We search 11 crystals that contain sodium for a band gap of 2.176 eV, within 0.200 eV, calculating one candidate at a time with LDA in Elk 10.4.9. All structures were taken after a relaxation with PBE. For every candidate, the mean atomic mass is known in advance:

<table>
<tr><th>candidate</th><th>mean atomic mass (u)</th></tr>
<tr><td>Na2InTl (F-43m)</td><td>91.30</td></tr>
<tr><td>NaMgF3 (cubic perovskite)</td><td>20.86</td></tr>
<tr><td>NaHF2 (R-3m)</td><td>15.50</td></tr>
<tr><td>NaCl (P6_3/mmc)</td><td>29.22</td></tr>
<tr><td>NaAgSn (P6_3/mmc)</td><td>83.19</td></tr>
<tr><td>NaFeN (P6_3mc)</td><td>30.95</td></tr>
<tr><td>Na2CaIN (P4/mmm)</td><td>45.39</td></tr>
<tr><td>RbNaHI (P4mm)</td><td>59.09</td></tr>
<tr><td>Na2NbSbO6 (Fm-3m)</td><td>35.66</td></tr>
<tr><td>NaAuTe (P6_3/mmc)</td><td>115.85</td></tr>
<tr><td>NaAlO2 (R-3m)</td><td>20.49</td></tr>
</table>

The choice of candidate follows a pattern seen earlier for crystals that contain sodium. Where the mean atomic mass is higher, the band gap is mostly smaller. The first candidate is Na2CaIN, with a band gap of 0.000 eV. This is too low, so a crystal with a lower mean atomic mass is next: NaHF2, with 15.50 u. It gives 6.453 eV. A straight line through the last two results puts the target at a mean atomic mass of about 35.31 u. Of the remaining candidates, Na2NbSbO6 comes nearest, with 35.66 u, and it gives 2.420 eV. No crystal meeting the condition was found in three runs. Taken together with the guiding rule, the results narrow the wanted mean atomic mass to the interval between 35.66 u and 45.39 u. The untried candidates all lie outside it, so the search ends. The closest value obtained was 2.420 eV, for Na2NbSbO6.